Calculations with PBEsol in VASP 6.6.1 were used to find the strain along [11-20] under uniaxial stress at which the volume per atom of In3NiPd (P3m1) is 18.518 Å³, within 0.008 Å³. There are no runs outside -0.75, 0, +0.75 and +1.5 %, so intermediate settings cannot be checked.

A first run at +1.5 % yields 18.622 Å³.

Current result: too high. Stretching a crystal usually gives it more volume, so the correction points one way, and 0 % is the next run. It gives 18.519 Å³. That is close enough to 18.518 Å³ to be within the tolerance, so no further runs are needed.